Finding the pressure that gives TaAlGe2O6 (Fm-3m) a wanted volume per atom

For TaAlGe2O6 (Fm-3m), we look for the pressure that brings the volume per atom to 10.70 Å³, within 0.02 Å³. Each setting is calculated with LDA, using VASP. Only the following settings can be run: 0, 2, 4, 6 and 8 GPa.

We start at 0 GPa and obtain 10.98 Å³. The value so far is too high. Since pressure lowers the volume per atom, the next setting should lie on the side that corrects this, so the next run uses 4 GPa. It gives 10.78 Å³.

Drawing a straight line through the last two points puts the target near 5.6 GPa. We run at 6 GPa, the closest setting, and get 10.69 Å³. That is close enough to the target 10.70 Å³, and the search ends after three runs.

For reference, here are the runs described above, listed in the order they were done.

```
pressure (GPa)  volume per atom (Å³)
0                              10.98
4                              10.78
6                              10.69
```